Finding the pressure at which the minimum direct gap of GaAlSb2 (P-4m2) is 0.631 eV, within 0.020 eV, took several PBEsol calculations in Quantum ESPRESSO 7.5, which I describe below. The geometries come from an earlier relaxation with PBE, not from these calculations. I should add that I can only run the calculations at 0, 1, 2 and 4 GPa and at nothing in between.

My starting point was 0 GPa, and the result there was 0.286 eV. Because the run at the end of the range already gave too low a value, the remaining candidates all lay on one side of it. Of those, 2 GPa was next, and it gave 0.486 eV. A straight line through the last two runs reaches the target at about 3.5 GPa, and the nearest setting available is 4 GPa, which gave 0.622 eV. Since this lies within the tolerance, the search was complete after three runs.